# Screening crystals of space group Cm that contain sulfur for a given band gap

Which of 8 crystals of space group Cm that contain sulfur has a band gap of 1.163 eV, within 0.040 eV? To answer this, the band gap is computed with LDA, using SIESTA 5.4.2, for one candidate at a time. The table lists each candidate together with its mean atomic mass, which is already known.

```
candidate    mean atomic mass (u)
MoPbSe2S2                    87.5
AlGaS3                       38.6
HfSnSe2S2                    86.5
Hf2SeS3                      88.7
Ga4In2Se3S3                  70.1
In3Se2S                      89.1
Ga3Se2S                      66.5
Al3Se2S                      45.2
```

The choice is guided by earlier results for crystals of space group Cm that contain sulfur, in which a higher mean atomic mass was mostly accompanied by a smaller band gap. The search begins with HfSnSe2S2, and the calculation gives 0.000 eV. This is too low, so the next candidate should have a lower mean atomic mass: AlGaS3, with 38.6 u. It gives 1.154 eV. Since this result is within the tolerance of the target value, the search among the candidates is complete.